For Ta3NbC3 (R3m), the mean nearest-neighbour distance depends on share of Ta replaced by W. The aim is a value of 2.1470 Å, within 0.0020 Å. The calculations are done with PBEsol in VASP 6.6.1. The settings at which a calculation may be performed are restricted to 0, 16.7, 66.7, 83.3 and 100 %.

At 16.7 %, the first run yields 2.1740 Å.

This is too high. One run does not show which way to go. So the second run is at 0 %. It gives 2.1829 Å.

The last two runs give a straight line. That line hits the target at roughly 67 %. So the next run is at 66.7 %. It yields 2.1543 Å.

A straight line through the last two runs reaches the target at about 84 %. The nearest available setting is 83.3 %. It gives 2.1470 Å.

The target is met within the tolerance. That ends the search after four runs.